The question here is at which pressure the mean nearest-neighbour distance of MgGa2O4 (spinel) comes to 1.994 Å, to within 0.001 Å. Calculations with CHGNet 0.3.0 in the chgnet package are used to find it. Calculations can be run only at the settings 0, 1.5, 3 and 6 GPa.

A first run at 0 GPa gives a value of 2.002 Å.
The result is too high. Physics helps with the next choice here: pressure usually brings the atoms closer together. Following this, we move to 3 GPa, which gives 1.987 Å.
By a linear estimate through the last two runs, the target lies near 1.6 GPa. The run at 1.5 GPa, the nearest available setting, gives 1.994 Å.
Since this falls within the tolerance, the search ends after three runs.